## Pressure needed for a chosen maximum zone-centre phonon frequency without LO shift in WMoS4 (P-6m2)

We looked for the pressure at which the maximum zone-centre phonon frequency without LO shift of WMoS4 (P-6m2) comes to 426 cm⁻¹, allowing a tolerance of 1 cm⁻¹. Each run used SevenNet-0+D3(BJ) in SevenNet 0.13.0. Calculations are available only at the following settings: 0, 0.5, 1 and 1.5 GPa.

A first calculation at 0 GPa yields 418 cm⁻¹. The first run sat at one end of the available settings and its value came out too low. That leaves only the settings on one side, so the next run uses 0.5 GPa, which gives 424 cm⁻¹.

Still short of the target, though in the right direction. A run further along, at 1.5 GPa, yields 435 cm⁻¹. Because the target lies between what 0.5 GPa and 1.5 GPa gave, we chose 1 GPa, which sits between the two, and got 429 cm⁻¹. The search ends without a match. Settings 0.5 GPa and 1 GPa sit next to each other and bracket the target of 426 cm⁻¹, yet both miss it by more than the tolerance. Of the two, 0.5 GPa comes closest at 424 cm⁻¹, and linear interpolation puts the target at roughly 0.70 GPa.

For reference, here are the runs from this entry in the order in which they were done.

| pressure (GPa) | max. phonon at Γ, no LO shift (cm⁻¹) |
|---|---|
| 0 | 418 |
| 0.5 | 424 |
| 1.5 | 435 |
| 1 | 429 |